At which share of Se replaced by S does the volume per atom of BeSe (zinc blende) reach 14.191 Å³, within 0.100 Å³? This section answers the question with PET-MAD-S 1.6+D3(BJ) calculations in UPET 0.3.1. Calculations are available only at 0, 37.5, 50, 87.5 and 100 %.

The first run, at 50 %, gives 15.509 Å³.

This is too high, and a single run does not show which direction lowers it, so a second run is made at 100 %. It gives 14.200 Å³. With this result inside the tolerance, the search is complete.